## Biaxial strain in the (0001) plane needed for a given density of HfTi2Mo3N6 (P3m1)

For HfTi2Mo3N6 (P3m1), the biaxial strain in the (0001) plane is adjusted until the density comes to 8.866 g/cm³, within 0.020 g/cm³. The density is calculated with PET-OMAD-S in UPET. Runs are available only at -1.6, -0.8, 0, +0.8 and +1.6 %.

The first setting is 0 %. It gives 8.957 g/cm³. The last result was too high. The next setting was chosen on the side indicated by a known effect. That effect is that stretching a crystal usually lowers its density. With +0.8 %, the value is 8.866 g/cm³. No further runs are needed. The tolerance is met.